### Tuning the maximum zone-centre phonon frequency without LO shift of In6SbAs2P3 (P31m) by biaxial strain in the (0001) plane

Calculations with GFN1-xTB in tblite 0.8.0 are used to find at which biaxial strain in the (0001) plane the maximum zone-centre phonon frequency without LO shift of In6SbAs2P3 (P31m) equals 322.5 cm⁻¹, within 1.0 cm⁻¹. Calculations are available only at -2, -1, 0, +1 and +2 %.

At -1 %, the first calculation gives 335.5 cm⁻¹.

Too high so far. A second run at -2 % is needed to see which way to go, and it gives 345.5 cm⁻¹.

By a linear estimate from the last two runs, the target lies at about +0.3 %. The closest setting that can be used is 0 %, and it gives 326.5 cm⁻¹.

The direction was right, but the step was too short. A run at +1 %, further along, gives 322.6 cm⁻¹.

Since the value is now within the tolerance, no further runs are needed. The search took four runs in all.

The runs are listed here in the order in which they were made.

\begin{tabular}{lr}
\hline
strain (\%) & max. phonon at Γ, no LO shift (cm⁻¹) \\
\hline
-1 & 335.5 \\
-2 & 345.5 \\
0 & 326.5 \\
1 & 322.6 \\
\hline
\end{tabular}